Here, 14 crystals that contain caesium are candidates for a mean nearest-neighbour distance of 2.3725 Å, with a tolerance of 0.0700 Å. Their mean nearest-neighbour distances are calculated singly with PBE, run in VASP, until one fits.

As a guide, the following table gives the mean atomic mass of each crystal, already known.

```
candidate	structure	mean atomic mass (u)
Cs2AgPdF6	Fm-3m	59
CsRb	CsCl type	109
CsRbCl2O6	R3m	39
Cs2Cd2I3Cl3	P-4m2	98
Cs2TlBiBr6	Fm-3m	116
CsRb3I2Br2	I4/mmm	100
Cs2INO8	I-4m2	45
Cs2NaCrF6	Fm-3m	45
CsAlSO	Imma	52
CsYCdTe3	Cmcm	120
CsNaI2	P-3m1	102
CsY2AsC	P4mm	80
CsTiCl3	P6_3/mmc	57
Cs2RbYF6	Fm-3m	55
```

Earlier results for crystals that contain caesium show that those with a higher mean atomic mass mostly also have a larger mean nearest-neighbour distance, and this guides the choice among the candidates.

For CsTiCl3, the first crystal examined, the result is 2.7498 Å. Since the value is too high, the next candidate should have a lower mean atomic mass. Cs2INO8, with 45 u, gives 1.8604 Å. Linear estimation gives a mean atomic mass of about 52 u for the target. Among the candidates left, CsAlSO lies nearest at 52 u, and its result is 2.3307 Å. This crystal is therefore the one sought, and the search ends here.